## Finding the strain along [1-100] under uniaxial stress that gives GeSiC2 (P-6m2) a target density

At which strain along [1-100] under uniaxial stress does the density of GeSiC2 (P-6m2) come to 3.785 g/cm³, within 0.007 g/cm³? To answer this, PET-OMat-S+D3(BJ) calculations are run in UPET at several settings. Only the settings -3, -2, -1 and 0 % can be computed.

The search starts at −1 %, where the result is 3.669 g/cm³. The next setting follows from the fact that stretching a crystal usually lowers its density. Since the value so far is too low, the run is made at −2 %, and the result is 3.740 g/cm³.

From the last two runs, a linear estimate puts the target at about −2.6 %. The run is made at −3 %, the nearest available setting, and gives 3.790 g/cm³. This result is within the tolerance, so the search ends here.